The lattice parameter c of Ti8Mo4CN3 (P-3m1) depends on the pressure, and the task is to find the setting at which it equals 28.108 Å within 0.040 Å. All calculations use r2SCAN in the unnamed code. Only the settings 0, 4, 8, 12 and 16 GPa are available for the runs.

Starting at 4 GPa, the calculation returns 28.291 Å. So far the value is too high. Since pressure usually shortens the lattice parameters, the next setting should lie on the side that corrects this, and 12 GPa was chosen. It gave 27.938 Å. Drawing a straight line through the last two runs places the target near 8.1 GPa. The closest setting that can be used is 8 GPa, and there the result is 28.110 Å. This is close enough to the target to end the search, which took three runs in total.